### Selection of a crystal with a target minimum direct gap from crystals that contain germanium

The aim is to identify which of 12 crystals that contain germanium has a minimum direct gap of 1.0 eV within 0.1 eV. Candidates are calculated one after another with LDA in SIESTA. Prior to these calculations, all structures were relaxed with PBE.

The mean atomic mass of each candidate is already known and is listed in the following table.

```
candidate  structure  mean atomic mass (u)
TiGeO4          Cmmm                 30.75
Ge3Sn3N8         P-6                 49.01
Si5GeN8           Pm                 23.22
Si5GeN8          I-4                 23.22
Si2Ge3           R3m                 54.81
Si4GeC5        I-4m2                 24.50
Sr2ZrGeO6      Fm-3m                 43.51
HfGeO4          Cmmm                 52.52
NaInGeS4        P6_3                 48.38
Si4GeC5         P3m1                 24.50
Zr2SiGeO8       Pmmm                 34.26
ZrSi2GeO8       P2/m                 29.00
```

The choice of candidates is guided by earlier results for crystals that contain germanium, in which a higher mean atomic mass mostly goes with a smaller minimum direct gap.

As the first candidate, Ge3Sn3N8 is calculated, and its minimum direct gap comes out as 0.6 eV.

This result is below the target, so a crystal with a lower mean atomic mass is taken next: Sr2ZrGeO6, whose mean atomic mass is 43.51 u. It gives 3.9 eV.

A linear estimate from the last two results places the target near a mean atomic mass of 48.34 u. The closest remaining candidate is NaInGeS4, at 48.38 u, which yields 0.9 eV.

This is within the tolerance around the target of 1.0 eV, so this crystal is the one sought. The search is ended after three runs.